### Which of the crystals of space group P6_3/mmc has the desired elastic constant C44

The target is an elastic constant C44 of 37.0 GPa, with a tolerance of 7.0 GPa, and the candidates are 11 crystals of space group P6_3/mmc. Their elastic constant C44 is calculated one by one with PET-OMat-S in UPET 0.3.1.

Earlier calculations provide the volume per atom of each candidate, and the table below summarises them.

```
candidate  volume per atom (Å³)
La2Ir2I                  29.505
Zr2NbC                   17.388
ScTaC2                   11.830
Al3Rh                    15.558
Mg                       22.764
Cr3Sn                    14.165
MoN                      10.091
Ga2GeC                   14.799
Nb2RuC                   14.132
Y                        32.328
ZrWN2                    11.161
```

Earlier results suggest a useful rule for crystals of space group P6_3/mmc: where the volume per atom is larger, the elastic constant C44 is mostly lower. The search followed this rule in choosing candidates. For Y, the first candidate, the elastic constant C44 is 19.1 GPa. The value falls short of the target, and the search therefore moves to a smaller volume per atom. For La2Ir2I, with a volume per atom of 29.505 Å³, the result is 16.1 GPa. The result for La2Ir2I moved away from the target, contrary to the rule of thumb, which shows that the volume per atom is not the only factor. The search nevertheless continues. Since the result lies below the target, the next candidate should have a smaller volume per atom. This is Mg, with 22.764 Å³, and its calculation gives 14.6 GPa. With Mg, the result moved in the direction opposite to the one suggested by the volume per atom. The rule of thumb is thus only approximate, and the search proceeds. Since the result lies below the target, the next candidate should have a smaller volume per atom. This is Al3Rh, with 15.558 Å³, and its calculation gives 41.8 GPa. This crystal is therefore the one that was sought, found after four runs.